Our target is a change in volume per atom of 2.04 %, with a tolerance of 0.10 %. The candidates are 10 bismuth-doped crystals. We compute their changes in volume per atom one by one with PET-OMat-S in UPET. The table lists the distance to the site's neighbours of each candidate. These values come from earlier calculations.

\begin{tabular}{lrrr}
\hline
candidate & crystal structure & defect & mean distance to neighbours (Å) \\
\hline
Cd3Hg2Te3Se2 & R3m & Bi-doped, cell of 30 atoms & 2.870 \\
Ag2Te & P2\_1/c & Bi-doped, cell of 24 atoms & 3.023 \\
Mg2ZnCd3Te6 & C222 & Bi-doped, cell of 24 atoms & 3.073 \\
MgO2 & Pa-3 & Bi-doped, cell of 48 atoms & 2.364 \\
LiTi2O4 & Imm2 & Bi-doped, cell of 35 atoms & 2.298 \\
HgTe & zinc blende & Bi-doped, cell of 32 atoms & 3.064 \\
Cd3Te2Se & Imm2 & Bi-doped, cell of 30 atoms & 2.854 \\
Si2GeSn & P-4m2 & Bi-doped, cell of 32 atoms & 2.739 \\
SiGeSn & P3m1 & Bi-doped, cell of 24 atoms & 2.841 \\
SnSiO4 & P-42\_1m & Bi-doped, cell of 24 atoms & 2.194 \\
\hline
\end{tabular}

For bismuth-doped crystals, earlier results link the distance to the site's neighbours to the change in volume per atom. A larger distance to the site's neighbours mostly comes with a smaller change in volume per atom. The search follows this trend.

The first candidate is Bi-doped SnSiO4. Its change in volume per atom comes out as 3.63 %. We are above the target. We therefore move to a larger distance to the site's neighbours. The candidate Bi-doped MgO2 has 2.364 Å and gives 3.62 %. That value is too high. A larger distance to the site's neighbours should help, so we try Bi-doped Si2GeSn (2.739 Å). The result is 2.41 %. A straight line through the last two results puts the target at a distance to the site's neighbours of about 2.854 Å. Of the remaining crystals, Bi-doped Cd3Te2Se comes nearest, with 2.854 Å. It gives 2.05 %. This lies within the tolerance. The search therefore stops at this crystal.